We have 8 crystals of 5 elements and want one with a formation energy of -0.3623 eV/atom, within 0.0800 eV/atom. The formation energy is calculated for one candidate at a time, with PBEsol using GPAW 26.7.0.

The following table lists the candidates together with their mean atomic mass, which is already known.

```
candidate            mean atomic mass (u)
CdHgSnSe2S2 (C2)                       93
Mg2ZnCdS2O2 (Pm)                       40
Cu2HgSiTe3S (Cm)                       96
BaNbCrPbO6 (F-43m)                     59
MgCd3Te2SeS (Pmm2)                     91
Sc2Nb2AlGa3Sb4 (Cm)                    83
YSc3In2P5N (C2/m)                      52
ZrHfInTlO6 (Cm)                        68
```

Since earlier results for crystals of 5 elements show that a higher mean atomic mass mostly goes with a higher formation energy, we can use the mean atomic mass to guide the choice.

1. The first candidate is YSc3In2P5N, with a formation energy of -0.8925 eV/atom.
2. As the value falls short of the target, a crystal with a higher mean atomic mass is chosen next. This is BaNbCrPbO6, at 59 u, and the result is -2.3695 eV/atom.
3. The result for BaNbCrPbO6 moved away from the target, against the rule of thumb. So the mean atomic mass is not all that counts. The search continues. As the value falls short of the target, a crystal with a higher mean atomic mass is chosen next. This is Cu2HgSiTe3S, at 96 u, and the result is -0.1646 eV/atom.
4. Joining the last two results with a straight line points to a mean atomic mass near 93 u. The closest remaining candidate is CdHgSnSe2S2, at 93 u, which yields -0.3752 eV/atom.

Since the result lies within the tolerance of the target, this is the crystal we were searching for.